**Selecting among films with (110) faces that contain nickel by maximum atomic spin moment**

Among 12 films with (110) faces that contain nickel, we seek one whose maximum atomic spin moment is 2.08 μB within 0.08 μB, calculating candidates one by one with r2SCAN in VASP. Before these calculations, the geometries were relaxed with PBEsol.

Earlier calculations give the density of states near the Fermi level of each candidate, listed in the table below.

\begin{tabular}{lrrr}
\hline
candidate & crystal structure & film & DOS within 0.2 eV of the Fermi level (states/eV per atom) \\
\hline
MnFeNiPd(110) & P4mm & 3.8 Å & 0.736 \\
CoNiCu(110) & Imm2 & 10.1 Å & 0.772 \\
Mn2FeNi(110) & P4/mmm & 4.0 Å & 0.619 \\
MnFe3NiPt(110) & P4mm & 5.4 Å & 0.712 \\
FeNi(110) & P4/mmm & 10.5 Å & 0.767 \\
MnFe2Ni3(110) & Pmmm & 4.0 Å & 0.706 \\
Co2Ni(110) & I4/mmm & 8.6 Å & 0.830 \\
CoNi(110) & P4/mmm & 5.1 Å & 0.923 \\
MnFeNi2(110) & Pmmm & 8.1 Å & 0.636 \\
Fe3Ni5Ru2(110) & – & 9 Å, Ru at the surface & 0.667 \\
Fe2CoNi(110) & Pmmm & 4.0 Å & 0.739 \\
MnNiSb(110) & half-Heusler & 4.1 Å & 0.643 \\
\hline
\end{tabular}

Among films with (110) faces that contain nickel, a higher density of states near the Fermi level mostly goes with a smaller maximum atomic spin moment, according to earlier results. The search uses this trend to pick the next candidate. The search opens with MnFeNiPd(110), at 4.11 μB. With the result above the target, the search moves to a higher density of states near the Fermi level and takes CoNi(110) (0.923 states/eV per atom), which gives 2.07 μB. This crystal meets the target of 2.08 μB, so the search ends after two runs.